For TiPtSi2 (Pmn2_1), the biaxial strain in the (100) plane is varied until the density comes within 0.01 g/cm³ of 8.83 g/cm³, with each setting calculated in UPET at the PET-MAD-S 1.6 level. Runs are possible at the following settings only: -3, -2, -1 and 0 %.

At 0 %, a value of 8.67 g/cm³ is obtained in the first run.

Because stretching a crystal usually lowers its density and the current value is too low, -1 % is chosen for the next run. It yields 8.75 g/cm³.

A linear estimate places the target at about -2.0 %. Since -2 % is the nearest setting available, the next run is made there, with a result of 8.83 g/cm³.

With this result inside the tolerance, the search is complete after three runs.

The runs described in this section are collected below in the sequence in which they were made.

| strain (%) | density (g/cm³) |
|---|---|
| 0 | 8.67 |
| -1 | 8.75 |
| -2 | 8.83 |